Among 10 crystals with the spinel structure, one with a maximum zone-centre phonon frequency without LO shift of 495.1 cm⁻¹ within 20.0 cm⁻¹ is sought. The calculations use MACE-MPA-0 in MACE 0.3.16, one candidate at a time. Each candidate's bulk modulus, taken from earlier calculations, appears in the following table.

\begin{tabular}{lr}
\hline
candidate & bulk modulus (GPa) \\
\hline
Mg2SnO4 & 147.8 \\
PdRh2O4 & 165.5 \\
Mg2SiO4 & 161.1 \\
CaNi2Se4 & 60.6 \\
In2CdO4 & 125.4 \\
MgAl2O4 & 186.0 \\
Hf2SiN4 & 258.7 \\
MnGa2O4 & 160.6 \\
ZnFe2Se4 & 59.5 \\
TiNi2O4 & 168.6 \\
\hline
\end{tabular}

In earlier results for crystals with the spinel structure, bulk modulus and maximum zone-centre phonon frequency without LO shift mostly rise together: a higher bulk modulus goes with a higher maximum zone-centre phonon frequency without LO shift. This guides the choice.

1. A first calculation on Hf2SiN4 yields 789.7 cm⁻¹.
2. Since the result is too high, PdRh2O4 is chosen next for its lower bulk modulus of 165.5 GPa, and it gives 454.5 cm⁻¹.
3. Next, TiNi2O4 is chosen, since its bulk modulus of 168.6 GPa lies nearest to the 176.8 GPa given by a straight line through the last two results. It gives 725.7 cm⁻¹.

With three runs completed, the search comes to an end without finding the wanted crystal. Both the results and the rule behind the search point to a bulk modulus between 165.5 GPa and 168.6 GPa. Among the candidates not yet computed, none has a value in that interval. The best result remains PdRh2O4's, with 454.5 cm⁻¹.